# Crystals of space group P-1 screened for a target formation energy

A crystal with a formation energy of -2.686 eV/atom (tolerance 0.090 eV/atom) is sought among 14 crystals of space group P-1. Each candidate is calculated in turn, using PBEsol in VASP. From earlier calculations, the mean nearest-neighbour distance is available for every candidate. These values are tabulated below.

```
candidate,mean nearest-neighbour distance (Å)
ReSb4,2.65
Sc3Al2InN6,2.11
TiSi2GeO8,1.80
Sr3Cu2PbO6,2.12
Ta2NbWO8,2.00
AlAgPt2F12,1.90
Sn3TeSeS2,2.74
AgPbF6,2.07
LaB2BrO4,1.68
Li4GeO4,1.85
TaVO5,1.80
Sb4S5O5,2.15
MgMoH2O5,1.54
AgGeF6,1.85
```

Among crystals of space group P-1, earlier results indicate that a larger mean nearest-neighbour distance mostly goes with a higher formation energy. The choice of candidates was guided by this.

Starting with Sc3Al2InN6, a formation energy of -1.368 eV/atom is obtained.

Above target, hence a candidate with a smaller mean nearest-neighbour distance: LaB2BrO4 (mean nearest-neighbour distance 1.68 Å) gives -2.748 eV/atom.

The crystal sought is therefore this one. No further candidates were examined.